### Search over biaxial strain in the (10-10) plane for a target band gap in GaBO3 (R-3c)

At which biaxial strain in the (10-10) plane does the band gap of GaBO3 (R-3c) reach 3.74 eV, within 0.03 eV? Calculations with LDA in CP2K answer this question. Structural relaxation preceded the calculations and was done with r2SCAN. Runs are restricted to 0, +1, +2 and +3 %, and no intermediate settings can be computed.

At 0 %, the first run gives 4.13 eV.

A value that is too high, from a first run at an extreme setting, leaves settings on one side only. Next in line was +1 %, which gave 3.95 eV.

According to a straight line through the last two runs, about +2.2 % should meet the target. The run at +2 %, the closest setting, gives 3.74 eV.

This lies within the tolerance, and the search ends here.